Search over biaxial strain in the (11-20) plane for a target minimum direct gap in YAlO3 (P6_3/mmc)

At which biaxial strain in the (11-20) plane does the minimum direct gap of YAlO3 (P6_3/mmc) come to 3.527 eV, within 0.020 eV? We answer this with PBE runs in VASP 6.6.1. We can run the calculations only at 0, +1.5, +3 and +4.5 %.

First run at 0 %: 3.890 eV. The first run sits at an end of the available settings and comes out too high. That leaves settings on one side only. Next is +1.5 %, which gives 3.789 eV. We fit a straight line to the last two runs, which hits the target near +5.4 %. The run at +4.5 %, closest to that, gives 3.532 eV. The result falls within the tolerance, and the search ends.